# Finding the strain along [1-100] under uniaxial stress at which ZnSe (P6_3mc) reaches a given density

The density of ZnSe (P6_3mc) should reach 5.295 g/cm³, within 0.004 g/cm³. The strain along [1-100] under uniaxial stress needed for this is found from Stillinger-Weber calculations in LAMMPS 22 Jul 2025. Calculations are available only at the following settings: -1.5, 0, +1.5 and +3 %.

Starting at 0 %, the value comes out as 5.263 g/cm³. Because stretching a crystal usually lowers its density and the value so far is too low, -1.5 % is the setting to try next. It gives 5.295 g/cm³. The result meets the target of 5.295 g/cm³ within the tolerance, so no further run is needed. The search took two runs.